Setting the volume per atom of CdZnS2 (P3m1): a search over biaxial strain in the (0001) plane

Target: a volume per atom of 23.245 Å³ for CdZnS2 (P3m1), within 0.020 Å³. Variable: biaxial strain in the (0001) plane. Method: PET-OMat-S in UPET. Runs are available only at -0.5, 0, +0.5 and +1 %.

Run 1 at 0 % yields 23.097 Å³.

The result so far is too low, and stretching a crystal usually gives it more volume. This points to +0.5 %, which gives 23.250 Å³. The target was 23.245 Å³. This result is within tolerance, and the search stops here.